**Finding the biaxial strain in the (0001) plane that gives MoS2 (P6_3/mmc) a target density**

The density of MoS2 (P6_3/mmc) depends on the biaxial strain in the (0001) plane, and the task is to find the setting at which it equals 5.20 g/cm³ within 0.01 g/cm³. All calculations use PBE+D3(BJ) in GPAW. Runs can be carried out only at -2.4, -1.6, -0.8 and 0 %, so the answer has to be found among these settings.

Starting at 0 %, the calculation returns 5.13 g/cm³. So far the value is too low. Since stretching a crystal usually lowers its density, the next setting should lie on the side that corrects this, and −1.6 % was chosen. It gave 5.27 g/cm³. By a linear estimate from the two most recent runs, the target lies at about −0.80 %. The calculation at the nearest available setting, −0.8 %, gives 5.20 g/cm³. This is within the tolerance, and the search ends here after three runs.